We want to find the biaxial strain in the (100) plane at which TiTaSi4 (P2/c) has a mean nearest-neighbour distance of 2.5377 Å, to within 0.0020 Å. The calculations use PBEsol in the unnamed code. Keep in mind that the runs are limited to -1.5, -0.75, 0, +0.75 and +1.5 %.

A first run at +1.5 % comes out at 2.5456 Å. We are too high at the moment. Recall that stretching a crystal usually moves its atoms apart. Following that, we try 0 % next, which gives 2.5303 Å. A linear estimate from the last two points puts the target near +0.73 %, so we run at +0.75 %, the closest setting, and get 2.5386 Å. This is within the tolerance, and no further runs are needed.